### Looking through crystals that contain antimony for a crystal with a given minimum direct gap

Using CP2K with rev-vdW-DF2, we go through 9 crystals that contain antimony, one at a time, to find a minimum direct gap of 0.31 eV within 0.02 eV.

From earlier calculations we already know the volume per atom of each candidate:

| candidate | structure | volume per atom (Å³) |
|---|---|---|
| ScGe2SbSe5 | P3m1 | 24.645 |
| InSbTe2Se | Cm | 31.624 |
| KSnSb | P6_3mc | 37.584 |
| Al3SbAsP | P3m1 | 24.549 |
| GeBi2Sb2Te7 | P3m1 | 33.776 |
| ScGe2SbTe5 | P3m1 | 30.182 |
| ScGe2SbS5 | P3m1 | 21.640 |
| B3Sb2As | Imm2 | 17.024 |
| GeSb4Te7 | P-3m1 | 32.915 |

For crystals that contain antimony, earlier results suggest a simple guide: a larger volume per atom usually comes with a smaller minimum direct gap.

First up is ScGe2SbTe5. Its minimum direct gap is 0.43 eV. Too high. We move to InSbTe2Se, whose volume per atom is larger at 31.624 Å³, and get 0.46 eV. With InSbTe2Se, the result went the wrong way, so the volume per atom clearly is not the whole story. We keep searching. With the result above the target, the next choice is GeBi2Sb2Te7, which has a larger volume per atom of 33.776 Å³. Its result is 0.30 eV. That lies close enough to 0.31 eV, so this is the crystal the search was meant to find.